Calculations with HSE06 in VASP were run on one candidate at a time to find which of 12 crystals that contain cadmium had a volume per atom of 28.16 Å³, within 0.40 Å³. The candidates and their known mean atomic mass were as follows.

```
candidate       structure  mean atomic mass (u)
Cd2Si2Sb3As            C2                 90.15
CdS           zinc blende                 72.23
GaCdSbSe              R3m                 95.72
AlCdAgTe3              Cm                105.01
ZnCdCu4Sn2S8           C2                 57.87
Cd2Si2SbAs3            C2                 78.44
Ga4CdSb4Se            R3m                 95.73
CdBr2            fluorite                 90.74
HfCd2Cu4SnS8         Amm2                 64.54
InCd2CuS4           I-42m                 66.43
CdPb4Te5             C2/m                157.92
CdS              P4_2/mnm                 72.23
```

For crystals that contain cadmium, earlier results indicated that volume per atom mostly rose with mean atomic mass, with a higher mean atomic mass giving a larger volume per atom. Candidates were chosen accordingly. Starting with Cd2Si2SbAs3, the result was 25.39 Å³. To bring the value up toward the target, Ga4CdSb4Se was taken next for its higher mean atomic mass of 95.73 u. The result was 28.91 Å³. The last two results, joined by a straight line, suggested a mean atomic mass of about 92.05 u. The next run was therefore for CdBr2, at 90.74 u, and gave 27.97 Å³. The tolerance was met with this crystal, and the search ended.